Search for the biaxial strain in the (001) plane that brings the density of Ti5Mo2C3N4 (Cm) to 6.525 g/cm³, within 0.020 g/cm³, using MACE-MPA-0 calculations in MACE. Calculations are limited to the settings -3, -1.5, 0, +1.5 and +3 %.

The first calculation, at 0 %, comes out at 6.288 g/cm³. -1.5 % next, because the value is too low and stretching a crystal usually lowers its density. Result: 6.410 g/cm³. Drawing a straight line through the last two points puts the target near -2.9 %. The closest setting on offer is -3 %. Result: 6.530 g/cm³. That meets the target of 6.525 g/cm³ within tolerance. No further runs needed.